### AlCuO2 (R-3m): the share of Al replaced by In that gives a chosen band gap

At which share of Al replaced by In does the band gap of AlCuO2 (R-3m) reach 1.280 eV, within 0.080 eV? Calculations with PBEsol in VASP answer this. Calculations can be done at 0, 33.3, 66.7 and 100 % and at no other setting.

Starting at 66.7 %, the result is 0.745 eV.

This is too low, and one run does not show which way to go, so a second run is made at 0 %. It gives 1.943 eV.

A straight line through the two latest results crosses the target near 37 %. The closest available setting is 33.3 %, and it yields 1.323 eV.

With this value the target of 1.280 eV is met, and no further run is needed.